**Locating a target effective electron mass within crystals that contain palladium**

Among 10 crystals that contain palladium, a crystal with an effective electron mass of 0.445 mₑ (tolerance 0.030 mₑ) is sought. Each candidate is calculated separately with r2SCAN in VASP.

The candidates and their band gap, as obtained in earlier calculations:

```
candidate         structure  band gap (eV)
K2PdF6                Fm-3m          2.629
Ti4PdPt3Si3Sn           R3m          1.008
Zr3TiPd4Sn4           P-43m          0.570
BaPdS3             P6_3/mmc          0.327
PdPt3S4                Fmmm          0.372
ScPdSb         half-Heusler          0.342
Ti4PdPt3SiSn3           R3m          0.856
K2PdCl4              P4/mmm          1.680
Ba3CaPd2O6               C2          0.737
ZrTi3Pd4Sn4           P-43m          0.561
```

The choice is guided by earlier results for crystals that contain palladium: in these, the effective electron mass is mostly larger where the band gap is larger.

The search begins with ScPdSb, which gives 0.815 mₑ.

Above target. Selecting a smaller band gap: BaPdS3, band gap 0.327 eV, result 0.444 mₑ.

The value lies within the tolerance around the target of 0.445 mₑ, so this crystal is the one sought.